The aim is to find the pressure that gives CdTe (wurtzite) a shortest interatomic distance of 2.777 Å, to within 0.006 Å. We run calculations with PBEsol in the unnamed code to find it. Only the following settings are possible for the runs: -1, 0, 0.3, 0.7, 1.5, 3, 5, 7.5 and 10 GPa.

The first result, at 0 GPa, is 2.809 Å. It is known that pressure usually brings the atoms closer together. The current value is too high, so the next setting was 1.5 GPa. This run gave 2.778 Å. That is close enough to the target of 2.777 Å. The search stops here.